The workflow calculates the maximum gap near the Fermi level of 12 point defects in crystals that contain hafnium, one at a time. It stops when a result lies within 0.04 eV of 1.26 eV. The calculations use r2SCAN+rVV10 in VASP 6.6.1.

The table below gives the known distance to the site's neighbours of each candidate. The values are taken from earlier calculations.

| candidate | crystal structure | defect | mean distance to neighbours (Å) |
|---|---|---|---|
| ZrHfS4 | P-3m1 | Cl-doped, cell of 24 atoms | 2.67 |
| HfPtSn2S8 | P3m1 | Se-doped, cell of 36 atoms | 2.67 |
| ZrHf2Se4S2 | P3m1 | Sc-doped, cell of 36 atoms | 2.63 |
| HfSnS4 | P-3m1 | Bi-doped, cell of 24 atoms | 2.68 |
| ZrHfSe4 | P-3m1 | Cl-doped, cell of 36 atoms | 2.71 |
| HfSeS | Cm | 11.1% N | 2.04 |
| Ba2ZrHfO6 | Fm-3m | 25% V | 2.01 |
| HfTiS4 | P-3m1 | Bi-doped, cell of 24 atoms | 2.97 |
| HfS2 | CdI2 type | Co-doped, cell of 27 atoms | 2.36 |
| Hf2TiS6 | C2/m | Bi-doped, cell of 36 atoms | 2.74 |
| HfSe2 | CdI2 type | Mo-doped, cell of 27 atoms | 2.62 |
| HfPt2SnSe8 | P2/m | Ga-doped, cell of 24 atoms | 2.62 |

The choice of candidates is guided by earlier results for point defects in crystals that contain hafnium. In these, the maximum gap near the Fermi level is mostly smaller when the distance to the site's neighbours is larger.

The first calculation is for HfSeS with 11.1% N. The maximum gap near the Fermi level is 1.12 eV.

This result is too low. The next candidate therefore has a smaller distance to the site's neighbours. It is Ba2ZrHfO6 with 25% V, with a distance to the site's neighbours of 2.01 Å. Its result is 1.27 eV.

The sought crystal has been found. No further candidates are checked.